Calculations with PET-OMat-S+D3(BJ) in UPET were made for one candidate after another, to find among 12 crystals of two elements one with a maximum zone-centre phonon frequency without LO shift of 248.9 cm⁻¹ within 30.0 cm⁻¹. The candidates and their known values of mean atomic mass were as follows.

```
candidate    structure  mean atomic mass (u)
ZnO           wurtzite                    41
SnS2            P6_3mc                    61
Sb2S3             R-3m                    68
Al2O3              R3m                    20
MoSi2           P6_422                    51
NbAs            I4_1md                    84
InS               C2/m                    73
SiO2            rutile                    20
Mg3P2            P-3m1                    27
MgTe       zinc blende                    76
SiO2             I-42d                    20
AlN           wurtzite                    20
```

Earlier results for crystals of two elements had shown that those with a higher mean atomic mass mostly had a lower maximum zone-centre phonon frequency without LO shift. This guided the choice of candidates.

The search started with Sb2S3, for which the result was 283.9 cm⁻¹.

The result exceeded the target, and InS, whose mean atomic mass was 73 u, was chosen for its higher mean atomic mass. It gave 286.8 cm⁻¹.

InS did not follow the expected trend. Its result lay further from the target, showing that more than the mean atomic mass mattered, and the search continued from there. Since the value was above the target, the search moved to a higher mean atomic mass with MgTe, at 76 u, which gave 239.6 cm⁻¹.

This crystal met the tolerance, and the search stopped after three runs.